Question: at what strain along [100] under uniaxial stress is the minimum direct gap of Ge3SnO8 (C2/m) equal to 1.269 eV, within 0.006 eV? Method: LDA calculations with GPAW. Before these calculations, the structures had been relaxed with a different method, r2SCAN. Only the settings -2, -1, 0, +1 and +2 % are available for runs.

A first run at 0 % gives 1.229 eV. We are too low, and a single run says nothing about the direction. So we also run at +1 %, which gives 1.205 eV. A linear estimate from the last two runs points to about -1.7 %, so we run at -2 %, the closest setting, and get 1.326 eV. Draw a straight line through the last two results: it hits the target near -0.6 %. The nearest setting we can use is -1 %, and it gives 1.268 eV. That is close enough to the target of 1.269 eV, and we are done after four runs.